The question is at which pressure the mean nearest-neighbour distance of KInP2S7 (C2) reaches 2.1989 Å, within 0.0010 Å. It is answered by calculations with HSE06 in the unnamed code. At settings other than 0, 0.5, 1 and 2 GPa, no runs could be done.

A first run is made at 0 GPa. It gives 2.2100 Å. The current result is too high, and pressure usually brings the atoms closer together. This fixes the side on which the next setting is chosen. At 1 GPa the calculation gives 2.1984 Å. The value 2.1984 Å, obtained at 1 GPa, meets the target after two runs. Between the runs, exactly 2.1989 Å is reached at an interpolated setting of about 0.957 GPa.